We want to find the share of S replaced by N at which ScS (rock salt) has a lattice parameter a of 5.1337 Å, give or take 0.0300 Å. The runs use PBEsol in Quantum ESPRESSO. You can choose from 0, 25, 50, 75 and 100 %. Other settings cannot be run.

Running at 100 % first, we obtain 4.4649 Å.

With the first run at the end of the range already too low, every remaining candidate lies on one side. The workflow picks 75 % and obtains 4.6554 Å.

The last step went the right way but not far enough, so we go further, to 50 %. It gives 4.8351 Å.

A linear estimate from the last two runs suggests 8 %. The nearest setting on offer is 0 %, and it gives 5.1434 Å.

Since the value is within the tolerance, the workflow stops at this point.